You wanted to know at which biaxial strain in the (001) plane FeNi3 (Cu3Au type) has a mean nearest-neighbour distance of 2.461 Å, to within 0.008 Å. I ran r2SCAN in the unnamed code at several settings to find out. The setup allows runs at -4.5, -3, -1.5 and 0 %, but not at any other setting.

At 0 %, the first result was 2.485 Å. With the current value too high, and given that stretching a crystal usually moves its atoms apart, the sensible next step was -1.5 %. It produced 2.447 Å. Neither of the adjacent settings -1.5 % and 0 % gets within the tolerance, although 2.461 Å lies between what they give. The best of them is -1.5 %, with 2.447 Å. By linear interpolation the target would be reached at about -0.9 %, which is not one of the available settings.